# Finding the biaxial strain in the (0001) plane that gives Zn3Te2Se (P3m1) a chosen band gap

In this part I wanted to find out at which biaxial strain in the (0001) plane the band gap of Zn3Te2Se (P3m1) reaches 0.566 eV, within 0.005 eV. To answer this I ran calculations with PBEsol in VASP. Runs were possible only at -2, -1, 0, +1 and +2 %, so I had to choose from these values.

I started at 0 % and got 0.635 eV.

Since the result was too high and a single run did not show the direction, I ran a second calculation at −2 %, which gave 0.566 eV. Since this lies within the tolerance, I took it as the final result and stopped.